A search among point defects in crystals that contain iron for a given change in volume per atom

The study searches 13 point defects in crystals that contain iron for one with a change in volume per atom of 0.977 %, within 0.200 %. We compute the change in volume per atom for one candidate after another, using PET-MAD-S 1.6 in UPET. The following table collects the distance to the site's neighbours of the candidates, taken from earlier calculations.

```
candidate   crystal structure                                           defect  mean distance to neighbours (Å)
HfCrFe2                P4/mmm                                           25% Zr                            2.811
Zr6FeTe2                P-62m                       Br-doped, cell of 27 atoms                            2.988
TiFe2Sn               Heusler                                         12.5% Al                            2.540
Zr2Fe                  I4/mcm                       Mn-doped, cell of 24 atoms                            2.741
Zr2FeRuSe2                R3m                                         12.5% As                            2.802
MnFeNi                   P3m1                                         11.1% Cr                            2.446
SrFe2As2               I4/mmm                                           10% Sn                            2.482
FeSi                CsCl type                       Sb-doped, cell of 32 atoms                            2.454
LaFe4P12                 Im-3                                         12.5% Al                            2.463
Be5Al4Fe2                C2/m                       Li-doped, cell of 33 atoms                            2.252
FeTe2                    Pnnm                                         12.5% Co                            2.584
LiFeP                  P4/nmm                                           25% Sb                            2.472
VAlFe2                   Immm  12.5% Zn, +2% biaxial strain in the (110) plane                            2.544
```

The choice follows a trend in earlier results for point defects in crystals that contain iron: a larger distance to the site's neighbours usually comes with a smaller change in volume per atom. We begin with MnFeNi with 11.1% Cr, which gives 0.531 %. Too low. The next candidate, Li-doped Be5Al4Fe2, has a smaller distance to the site's neighbours (2.252 Å) and yields 0.931 %. The search therefore ends with this crystal after two runs.